The aim of this series of runs is to find the share of Se replaced by Br at which the lattice parameter c of Pt2Se3S (P3m1) reaches 10.5531 Å, within 0.0030 Å. Each run is an r2SCAN+rVV10 calculation in VASP 6.6.1. Runs can be carried out at 0, 3.7, 8.33 and 16.67 % and at no other settings.

The initial run is made at 0 % and gives 10.5358 Å. The search began at one end of the settings, where the result turned out too low. Only one direction was left open after that, and the following run, at 8.33 %, gave 10.5745 Å. A linear estimate from the last two runs places the target near 3.7 %, so the next run is made at the nearest available setting, 3.7 %. It yields 10.5518 Å. This meets the target of 10.5531 Å within the tolerance, and the search stopped after three runs in total.